A screen of films with (100) faces by ionisation energy

To find which of 11 films with (100) faces reached an ionisation energy of 8.8 eV, within 0.1 eV, candidates were calculated singly with HSE06 in VASP. The structures used here had first been relaxed with r2SCAN.

Below are the candidates together with their band gap, as found in earlier calculations.

```
candidate         crystal structure    film  band gap (eV)
BaCdPF(100)                  P4/nmm  10.9 Å           1.66
Ga2AgAsSe2(100)               I-4m2   8.0 Å           0.41
SnPb2Te2Se(100)                Imm2   8.9 Å           1.03
Al2Ga3Sb4As(100)               Imm2   4.3 Å           1.53
MnSeO3(100)                    Pnma  12.0 Å           3.72
Al2InSbAs2(100)                Imm2   8.4 Å           1.53
Al4GaSb5(100)                  Imm2   6.5 Å           0.62
Hg5TeSe4(100)                 I-4m2   4.4 Å           1.75
TiO2(100)                    rutile   6.9 Å           3.73
TlS(100)                     I4/mcm  11.5 Å           1.81
Cd3SeS2(100)                   Imm2   8.4 Å           2.55
```

Earlier results for films with (100) faces showed that those with a larger band gap mostly had a higher ionisation energy, and this guided the choice. TlS(100) was calculated first. Its ionisation energy came to 6.2 eV. The result fell short, so a crystal with a larger band gap came next. TiO2(100), at 3.73 eV, gave 8.8 eV. That was close enough to 8.8 eV, so this crystal was the one the search had been looking for. It took two runs.